# Tuning the mean nearest-neighbour distance of Pb6TeSe2S3 (P4/mmm) by changing the pressure

In this example we wanted to know at which pressure the mean nearest-neighbour distance of Pb6TeSe2S3 (P4/mmm) reached 2.9914 Å, within 0.0020 Å. We answered this with PBEsol calculations in Quantum ESPRESSO 7.5. We could only run calculations at 0, 0.5, 1 and 2 GPa, so we limited the search to these settings.

As a starting point we chose 0 GPa. The result was 2.9994 Å. At this point the value was too high. We knew that pressure usually brings the atoms closer together, so we chose 0.5 GPa as the next setting, on the side that this pointed to. It gave 2.9913 Å. That met the target: at 0.5 GPa the value was 2.9913 Å. We needed two runs in total to reach 2.9914 Å. By interpolating between the runs, we found that the value would be exactly 2.9914 Å at about 0.494 GPa.